**The mean nearest-neighbour distance of TaC (rock salt) as the biaxial strain in the (110) plane is varied**

We sought the biaxial strain in the (110) plane at which the mean nearest-neighbour distance of TaC (rock salt) reaches 2.1855 Å, within 0.0020 Å. The mean nearest-neighbour distance was calculated with PBEsol in the unnamed plane-wave code. Only -1.5, -1, -0.5 and 0 % are available as settings for the runs.

We started at −1 %. This gives 2.1978 Å.

The current result is too high. Because stretching a crystal usually moves its atoms apart, the search moved to −1.5 %, which gave 2.1867 Å.

This is within the tolerance, and the search ends.